# Adjusting biaxial strain in the (10-10) plane to reach a specified volume per atom in Ti4W5 (P-3m1)

The aim is to find the biaxial strain in the (10-10) plane at which Ti4W5 (P-3m1) has a volume per atom of 15.685 Å³, within 0.030 Å³. Each run is an r2SCAN calculation in the unnamed code. No settings other than -2, -1, 0, +1 and +2 % can be run.

The first run, at 0 %, gives 16.011 Å³. The current value is too high. Since stretching a crystal usually gives it more volume, the next run uses -1 %, which gives 15.844 Å³. A linear estimate from the last two runs puts the target near -2.0 %. The next run is at -2 %, the closest setting available, and gives 15.686 Å³. This matches the target within tolerance. Three runs in total.